Finding the strain along [010] under uniaxial stress at which Nb3MoN4 (Pmm2) reaches a wanted volume per atom

For Nb3MoN4 (Pmm2), we ask which strain along [010] under uniaxial stress gives a volume per atom of 10.94 Å³, with a tolerance of 0.01 Å³, and answer it with PET-OMat-S runs in UPET. Runs can be performed at 0, +1.5, +3 and +4.5 %, but not at any intermediate setting.

A first run at 0 % gives 10.85 Å³.

Because stretching a crystal usually gives it more volume, a value that is too low points toward +1.5 %. That run gives 10.93 Å³. This is within the tolerance, so the search ends here after two runs.